Which of 15 crystals that contain sulfur has a volume per atom of 23.052 Å³, within 0.500 Å³? The volume per atom is calculated for one candidate at a time, with PET-OMat-S+D3(BJ) in UPET. For all candidates, the mean atomic mass is known in advance. The values are as follows.

| candidate | structure | mean atomic mass (u) |
|---|---|---|
| Be2CdHgS4 | P3m1 | 57.41 |
| Ga7InSe7S | P3m1 | 74.23 |
| Al3Ga5Te2Se3S3 | P3m1 | 63.62 |
| ZnCd3Se3S | Pm | 83.95 |
| CdHgTeS | P3m1 | 118.16 |
| MnS2 | P-1 | 39.69 |
| MoSeS | Cm | 68.99 |
| HfSn2S6 | R-3 | 67.59 |
| ZrSnSe2S2 | P-3m1 | 72.00 |
| Mo4Se3S5 | Cm | 65.08 |
| Cd6Te4SeS | P3 | 107.99 |
| Sb4Te4SeS | C2/m | 110.85 |
| KNbS3 | R3m | 45.64 |
| In8Se5S3 | Pm | 88.10 |
| WMo3Se2S6 | Cm | 68.50 |

Earlier results for crystals that contain sulfur suggest a rule. A higher mean atomic mass mostly comes with a larger volume per atom. Candidates were chosen with this in mind.

1. Cd6Te4SeS is calculated first. Its volume per atom comes out as 31.930 Å³.
2. The value is too high. The search moves to a lower mean atomic mass. HfSn2S6, with 67.59 u, gives 22.363 Å³.
3. A linear estimate from the last two results gives a mean atomic mass of about 70.50 u. The closest remaining crystal is ZrSnSe2S2, at 72.00 u. Its result is 23.374 Å³.

This crystal is the one sought. The search needed three runs in total.